The aim was to identify the biaxial strain in the (001) plane at which Zr3HfIn6Au6 (I-42m) has a mean nearest-neighbour distance of 2.985 Å, within 0.003 Å. To this end, PET-OMat-S calculations were carried out with UPET. The search is limited to the values -2.4, -1.6, -0.8 and 0 %, at which calculations can be performed.

A value of 3.025 Å resulted from the initial run at 0 %. The value obtained so far was too high. Since stretching a crystal usually moves its atoms apart, the search moved to −1.6 %, which gave 2.983 Å. With this value, the target is reproduced within the tolerance, and the search was terminated. Interpolation between the runs places a value of exactly 2.985 Å at about −1.524 %.